**Finding the pressure that gives VMnO3 (R-3) its wanted maximum atomic spin moment**

At which pressure does the maximum atomic spin moment of VMnO3 (R-3) reach 4.313 μB, within 0.004 μB? Calculations with r2SCAN in VASP answer this. PBE provides the relaxed crystal structures that these calculations start from. Only the settings 0, 1.5, 3 and 6 GPa are available for a run, and the search stays within them.

Starting at 0 GPa, we find 4.321 μB. The search starts at the end of the available range, but the value there is too high. As a result, every remaining candidate lies on one side, and 1.5 GPa comes next. It yields 4.301 μB. Between 0 GPa and 1.5 GPa, which sit next to each other among the settings, the result crosses 4.313 μB. Neither value lies within the tolerance, so the search ends without a match. 0 GPa gives the nearest result, 4.321 μB. Interpolating linearly, the target falls at about 0.6 GPa.